## Tuning the lattice parameter c of Ga2HgSe2 (R-3m) by share of Ga replaced by Al

The target is a lattice parameter c of 11.5685 Å for Ga2HgSe2 (R-3m), with a tolerance of 0.0100 Å. We vary the share of Ga replaced by Al and compute each setting with r2SCAN in the unnamed plane-wave code. Runs are possible only at 0, 25, 50, 75 and 100 %, and the search therefore stays within this set.

At 75 %, the first calculation yields 11.6331 Å. The result exceeds the target. We test 100 % to learn which way the value moves and get 11.6977 Å. The last two runs define a line that meets the target at roughly 50 %. We take the nearest setting, 50 %, and get 11.5684 Å. This lies within the tolerance, and the search ends after three runs.